**Finding the biaxial strain in the (001) plane that gives TiNi (P4/nmm) a wanted density**

Here we search for the biaxial strain in the (001) plane that gives TiNi (P4/nmm) a density of 6.55 g/cm³, within 0.01 g/cm³, using PET-OMAD-S in UPET 0.3.1. The choice is limited to 0, +1, +2 and +3 %, the only settings at which runs can be made.

The first run, at 0 %, gives 6.76 g/cm³. So far the result is too high. We know that stretching a crystal usually lowers its density, so we move to +2 % and get 6.62 g/cm³. A linear estimate from the last two runs points to about +3.0 %, so we run at +3 %, the closest setting, and get 6.55 g/cm³. This meets the target within the tolerance, and the search ends.